### Finding the pressure at which AuCl3 (P2_1/c) reaches a target lattice parameter b

We sought the pressure at which the lattice parameter b of AuCl3 (P2_1/c) reaches 10.6608 Å, within 0.0500 Å, using r2SCAN+D3(BJ) calculations in VASP 6.6.1. Within this study, runs can be made at 0, 2, 4 and 8 GPa and at no other setting.

At 4 GPa, the initial calculation yields 10.4179 Å.

At this stage the result was too low. It is known that pressure usually shortens the lattice parameters, so 2 GPa was chosen next, giving 10.6566 Å. No further settings were tried, as this value falls within the tolerance. The search thus required two runs.